The density of HfSi3C4 (P3m1) should reach 5.74 g/cm³, within 0.03 g/cm³. The pressure needed for this is found by PBE calculations in VASP 6.6.1. Calculations are available only at 0, 5, 10, 15 and 20 GPa.

Starting at 0 GPa, the result is 5.46 g/cm³. The current value is too low, and pressure raises the density. The search therefore moves to 5 GPa, which yields 5.60 g/cm³. By linear estimate from the last two runs, the target lies at about 10.0 GPa. The run at 10 GPa, the nearest setting available, gives 5.73 g/cm³. This is within tolerance of the target, 5.74 g/cm³, and the search ends after three runs.